We look for a crystal among 10 crystals that contain hafnium with an effective hole mass of 0.490 mₑ. A deviation of up to 0.050 mₑ is accepted. Each candidate is calculated separately with VASP at the r2SCAN level. For each candidate, the band gap is known from earlier calculations. The table lists these values.

| candidate | band gap (eV) |
|---|---|
| KHf2BiS6 (P4/mmm) | 0.49 |
| Hf2TeN2 (Immm) | 1.07 |
| HfNiSn (half-Heusler) | 0.48 |
| HfSnO4 (P4/mmm) | 1.45 |
| HfGeO4 (Cmmm) | 2.24 |
| ZrHfSiGeO8 (I-4m2) | 5.44 |
| LiLaZrHfO6 (I-4) | 4.31 |
| Zr2HfTiO8 (I-42m) | 3.85 |
| Hf2TiSiO8 (Pm) | 2.37 |
| ZrHfSi2O8 (Amm2) | 3.58 |

Among crystals that contain hafnium, a larger band gap mostly goes with a larger effective hole mass. This comes from earlier results. It helps us pick the next candidate. Candidate 1 is Hf2TiSiO8. It gives 1.858 mₑ. Above target. The next choice is HfNiSn, with a smaller band gap of 0.48 eV. Its result is 0.506 mₑ. This is the crystal the search was after. It took two runs to find it.